The aim is to find, by calculation with PBEsol in SIESTA 5.4.2, the biaxial strain in the (001) plane for which the density of Cs2PtCl6 (Fm-3m) equals 4.39 g/cm³ within 0.01 g/cm³. Calculations are available at -1.5, -0.75, 0, +0.75 and +1.5 % and at no other settings.

The search opens with a run at 0 %, which gives 4.34 g/cm³.

So far the result is too low. It is known that stretching a crystal usually lowers its density, and this points the search toward -0.75 %. The value there is 4.39 g/cm³. This lies within the tolerance of the target, and the search ends after two runs.